Finding the biaxial strain in the (0001) plane that sets the strain normal to the plane of B7P3N4 (R3m)

The question is at which biaxial strain in the (0001) plane the strain normal to the plane of B7P3N4 (R3m) reaches 0.42 %, within 0.04 %. Calculations with PET-MAD-S 1.6 in UPET 0.3.1 answer it. Runs are available only at -1.5, -0.75, +0.75 and +1.5 %.

Run one is at +0.75 % and gives −0.21 %. So far the result is too low. Because a crystal that is stretched in a plane usually gets thinner across it, the search moved to −0.75 %. That run gave 0.21 %. From a straight line through the last two runs, the target lies at about −1.50 %. At −1.5 %, the nearest setting, the result is 0.44 %. This is within the tolerance of the target, so the search stops.